This entry records the search for the pressure at which the volume per atom of Si5Sn2C (Cmm2) reaches 19.89 Å³, within 0.04 Å³. Each run is an r2SCAN calculation performed in GPAW. Calculations are available only at the following settings: 0, 1, 2, 3 and 4 GPa.

At 0 GPa, the initial calculation yields 20.41 Å³. So far the result is too high. It is known that pressure lowers the volume per atom. The search therefore moves to 2 GPa, which yields 19.98 Å³.

The last step moved the value in the right direction but not far enough, so the next run is made further on, at 4 GPa. It gives 19.59 Å³. Between 2 GPa and 4 GPa the value passes through the target, so a run at 3 GPa is made in that interval. It returns 19.78 Å³. No available setting meets the tolerance. The target of 19.89 Å³ lies between the results for the neighbouring settings 2 GPa and 3 GPa, but neither is close enough. The closer of the two is 2 GPa, with 19.98 Å³. Linear interpolation between the two results reaches the target at about 2.5 GPa.